**Setting the pressure to obtain a target lattice parameter c for TaP (NiAs type)**

In this exercise we ask at which pressure the lattice parameter c of TaP (NiAs type) reaches 6.698 Å, within 0.002 Å. We answer the question with PBE calculations in VASP 6.6.1. Keep in mind that runs are available only at 0, 2.5, 5 and 7.5 GPa, so the answer has to be one of these values.

We begin with a run at 0 GPa, which gives 6.733 Å. Our current result is too high, and we know that pressure usually shortens the lattice parameters. This tells us which side of the range to search, and the next run, with 5 GPa, gives 6.709 Å. A straight line through the last two runs reaches the target at about 7.3 GPa. The nearest available setting is 7.5 GPa, and it gives 6.698 Å. That is close enough to the target of 6.698 Å, and the search stops after three runs.